The mean nearest-neighbour distance across crystals that contain lead and how to locate a target value

Which of these 11 crystals that contain lead has a mean nearest-neighbour distance of 2.22 Å, within 0.04 Å? We calculate the mean nearest-neighbour distance with LDA in Quantum ESPRESSO 7.5, one candidate at a time. The table below lists the mean atomic mass of each candidate, which is already known.

| candidate | structure | mean atomic mass (u) |
|---|---|---|
| CsLiPb2Cl6 | P4/mmm | 76.70 |
| BaPb3Se4 | Pm-3m | 134.35 |
| Sn3Pb4Se7 | R-3m | 124.12 |
| NbAlPb2O6 | Pmm2 | 63.03 |
| BaZr2PbO6 | Cmmm | 62.30 |
| ZnPbSe2 | P-4m2 | 107.63 |
| Sr2RuPbO6 | I4/m | 57.95 |
| LaAlPbO4 | I4mm | 62.44 |
| Pb3TeSeS | P3m1 | 143.37 |
| FePb | P6/mmm | 131.52 |
| SiSnPbC | P3m1 | 91.50 |

The search is guided by a trend seen in earlier results for crystals that contain lead, where a higher mean atomic mass mostly goes with a larger mean nearest-neighbour distance. The search starts at CsLiPb2Cl6, and the mean nearest-neighbour distance we obtain is 2.97 Å. That is too high, so we turn to a crystal with a lower mean atomic mass: Sr2RuPbO6, with 57.95 u. It gives 2.09 Å. A linear estimate from the last two results points to a mean atomic mass near 60.72 u. The closest remaining candidate is BaZr2PbO6 (62.30 u), which gives 2.20 Å. This crystal meets the target of 2.22 Å within the tolerance, so it is the one we were looking for. The search took three runs.